Using revPBE in Elk, we determine the biaxial strain in the (111) plane at which Ni2AgSn (Heusler) attains a Fermi velocity of 5.99 ×10⁵ m/s, to within 0.01 ×10⁵ m/s. The structures come from a prior relaxation with PBE. We compute this quantity only at 0, +0.8, +1.6 and +2.4 %.

Starting at 0 %, we obtain a value of 6.06 ×10⁵ m/s. The search starts at one end of the range, where the value turns out too high. The remaining settings all lie on one side, and the run with +1.6 % returns 5.91 ×10⁵ m/s. A linear estimate from the last two runs puts the target near +0.75 %, so we run at +0.8 %, the closest available setting, and obtain 5.99 ×10⁵ m/s. This run satisfies the tolerance and completes the search.